Search among crystals that contain aluminium for a given band gap

Target: a band gap of 1.738 eV, within 0.100 eV, among 11 crystals that contain aluminium. Each candidate is calculated separately with vdW-DF2 in SIESTA. Structures: relaxed with r2SCAN prior to the calculations reported here. The mean atomic mass of each candidate is already known:

| candidate | mean atomic mass (u) |
|---|---|
| Al3InAs2P2 (Pm) | 50.9 |
| Al6RhIr (P-6m2) | 57.1 |
| InAlN2 (Cm) | 42.5 |
| La2ScAlSe6 (P4/mmm) | 82.4 |
| AlGa2As2P (Imm2) | 57.9 |
| NbAlRu6 (P4/mmm) | 90.8 |
| LuSc2AlO6 (P-6m2) | 38.8 |
| Sc4AlIn2N7 (I4mm) | 38.2 |
| Al4GaSb5 (Imm2) | 78.6 |
| Sc2AlInO6 (P-6m2) | 32.8 |
| Al2CdBi2 (Cmmm) | 116.9 |

Trend for crystals that contain aluminium from earlier results: higher mean atomic mass, mostly smaller band gap. The search follows this trend.

The search begins with Sc2AlInO6, for which the calculated band gap is 2.554 eV. Since the result exceeds the target, the search turns to Al3InAs2P2, whose mean atomic mass is higher, at 50.9 u. Its result is 1.791 eV. This crystal satisfies the tolerance for the target value 1.738 eV, which ends the search after two runs.